At what strain along [11-20] under uniaxial stress does NiSnAs2 (R3m) arrive at a Fermi velocity of 5.155 ×10⁵ m/s, give or take 0.005 ×10⁵ m/s? The search below answers this with PBE calculations in VASP 6.6.1. Because runs can only be performed at -2, -1, 0, +1 and +2 %, the question comes down to choosing among these settings.

The search begins at 0 %, where the result is 5.135 ×10⁵ m/s.

Since the value is too low and the direction is not yet known, a second run is made at -2 %. It yields 5.182 ×10⁵ m/s.

A linear estimate from the last two runs points to roughly -0.9 %, so the next run uses the nearest available setting, -1 %, and yields 5.157 ×10⁵ m/s.

This is within the tolerance of the target value, so no further runs are needed.